The electron affinity of films that contain caesium: a targeted search

Among 8 films that contain caesium, a crystal is sought whose electron affinity equals 4.63 eV to within 0.20 eV. Candidates are calculated one after the other with PBE in SIESTA. The calculations were performed on structures relaxed beforehand with PBEsol.

The band gap of each candidate is known from earlier calculations and is listed below.

| candidate | crystal structure | film | band gap (eV) |
|---|---|---|---|
| CsKMnH6(110) | F-43m | 12.0 Å | 2.1 |
| Cs3Rb3IBr2Cl3(010) | Cmm2 | 8.7 Å | 4.2 |
| CsCNO(100) | Pnma | 3.9 Å | 5.3 |
| Cs2NiF6(110) | Fm-3m | 12.5 Å | 1.4 |
| Cs5Br4Cl(100) | I4/m | 16.9 Å | 4.4 |
| CsVBr3(11-20) | P6_3/mmc | 7.5 Å | 0.6 |
| CsLaCdN2(100) | Cmc2_1 | 7.4 Å | 0.4 |
| Cs2PdF6(110) | Fm-3m | 6.3 Å | 2.3 |

The choice is guided by earlier results for films that contain caesium, in which those with a larger band gap mostly have a smaller electron affinity.

A first calculation for Cs2NiF6(110) yields 5.79 eV.

This is too high, so a crystal with a larger band gap is taken next: Cs2PdF6(110), whose band gap is 2.3 eV. It gives 4.69 eV.

The result matches the target of 4.63 eV, so this is the crystal that was looked for.